Which strain along [100] under uniaxial stress gives the wanted uniaxial stress for Ni3PtSi3Ge (Pm)

Question: at which strain along [100] under uniaxial stress does the uniaxial stress of Ni3PtSi3Ge (Pm) come to 5.8 GPa, within 0.6 GPa? I answer it with LDA calculations in VASP. My choice is limited to -3, -1.5, +1.5 and +3 %.

Starting point −3 %. Result: −5.6 GPa.
The value so far is too low. Since more stretching needs more tensile stress, I moved to −1.5 %, which gave −3.0 GPa.
From a straight line through the last two runs: about +3.6 %. Next run at +3 %, the closest I can use. Result: 5.4 GPa.
That is within the tolerance, so I stop here.